## A target band gap sought within crystals that contain aluminium

Which of 12 crystals that contain aluminium has a band gap of 1.4 eV, to within 0.1 eV? Candidates are calculated one after another with rSCAN in VASP 6.6.1. The crystal structures had been relaxed with PBE before these calculations were performed. The table below gives the known mean atomic mass for every candidate.

| candidate | structure | mean atomic mass (u) |
|---|---|---|
| AlInO3 | Cm | 37.96 |
| CaZrAl2O6 | P4/mmm | 28.13 |
| AlSb | zinc blende | 74.37 |
| Al3Ir | P6_3/mmc | 68.29 |
| AlCo2W | P4/mmm | 82.17 |
| Sc4AlN5 | R-3m | 27.68 |
| AlIn4As4P | I4mm | 81.69 |
| Al4Sb3As | P3m1 | 68.52 |
| AlGaIn2S6 | P-6m2 | 51.87 |
| ScAlBi2 | R-3m | 122.47 |
| Cr4AlCuS8 | F-43m | 39.64 |
| AlGa2InS6 | Cm | 47.36 |

Previous results for crystals that contain aluminium suggest that the band gap is mostly smaller when the mean atomic mass is higher, and the candidates are chosen accordingly.

AlIn4As4P is taken as the starting candidate, and its band gap is found to be 0.0 eV. This lies below the target. With its lower mean atomic mass of 37.96 u, AlInO3 is calculated next and gives 2.2 eV. A linear estimate from the two most recent results places the target near a mean atomic mass of 53.86 u. The closest remaining candidate is AlGaIn2S6 (51.87 u), which yields 0.6 eV. A straight line through the last two results puts the target at a mean atomic mass of about 44.91 u. Among the remaining candidates, AlGa2InS6 comes nearest, with 47.36 u, and it gives 1.4 eV. This lies within the tolerance around the target of 1.4 eV, so this crystal is the one sought. The search required four runs.